## Tuning the mean nearest-neighbour distance of Al2Ru (Fddd) by biaxial strain in the (100) plane

This entry tracks a search for the biaxial strain in the (100) plane that brings the mean nearest-neighbour distance of Al2Ru (Fddd) to 2.570 Å, within 0.002 Å, using HSE06 calculations in the unnamed code. Bear in mind that we can only look at -1, -0.5, 0, +0.5 and +1 %, since those are the settings for which runs can be done here.

At 0 %, the starting point, the result is 2.560 Å. The value so far is too low. Since stretching a crystal usually moves its atoms apart, the next setting to try is +1 %, which gives 2.578 Å. A straight-line estimate through the last two runs lands at about +0.56 %. Since +0.5 % is the nearest available setting, that was run next, giving 2.569 Å. That is close enough to the target of 2.570 Å, and the search ends.